The question is at which pressure the lattice parameter c of Co3Ru2Si10 (R-3m) comes to 49.13 Å to within 0.03 Å. It is answered by calculations with PBEsol in VASP. The protocol allows calculations at 0, 2.5, 5 and 10 GPa and at no intermediate or further settings.

Starting at 0 GPa, the calculation yields 49.29 Å. The current result is too high. It is known that pressure usually shortens the lattice parameters, so the search moves to 5 GPa, where the value is 48.95 Å. On a linear estimate the target lies at about 2.4 GPa. Of the settings available, 2.5 GPa is nearest. It gives 49.14 Å. This meets the target of 49.13 Å within the tolerance, and the search stops here.